Using Quantum ESPRESSO with PBEsol, we search for the pressure at which the volume per atom of KLaO2 (R-3m) comes to 17.6 Å³ within 0.1 Å³. Runs can be carried out at 0, 2.5, 5 and 7.5 GPa but not in between or beyond these settings.

The first run, at 0 GPa, gives 18.2 Å³. So far the value is too high. Since pressure lowers the volume per atom, the next run moves to the side that this points to, with 2.5 GPa, and gives 17.6 Å³. The result falls within the tolerance, which completes the search in two runs.